Computational search for a given band gap in crystals that contain nitrogen

From a set of 16 crystals that contain nitrogen, a crystal with a band gap of 0.812 eV, within 0.100 eV, is to be found by successive revPBE calculations with GPAW 26.7.0. The crystal structures were not relaxed in these calculations but taken from a prior relaxation with PBEsol. The table below lists the previously known mean atomic mass of each candidate.

```
candidate         mean atomic mass (u)
Ga2InN3 (P6_3mc)                  49.4
GaAl3N4 (P-43m)                   25.8
ZrNb4N5 (Immm)                    53.3
V3Ga2N (P4_132)                   51.0
Si5PbN8 (I-4)                     32.8
HfTiRuN3 (Imm2)                   61.6
AlGa2N3 (Cm)                      34.7
Ba2TaGaN4 (P4mm)                  72.7
AlInBN3 (Cm)                      32.4
MnN (I4/mmm)                      34.5
Ge3Sn3P2N6 (P-6)                  51.4
ZrHf2TiN4 (P2/m)                  69.0
ScIn3N4 (Pm)                      55.7
ScAl2BN4 (P-42m)                  20.7
Ti2W3CN4 (P3m1)                   71.5
Li3N (P6/mmm)                      8.7
```

For crystals that contain nitrogen, it is known from earlier results that the band gap is mostly smaller where the mean atomic mass is higher. This relation is applied when candidates are chosen.

1. The search begins with Ti2W3CN4, for which a band gap of 0.000 eV is calculated.
2. The result lies below the target, and the next candidate is therefore ScIn3N4, whose mean atomic mass is lower at 55.7 u. A value of 0.806 eV is obtained.

This crystal is therefore the one sought, and the search was ended after two runs.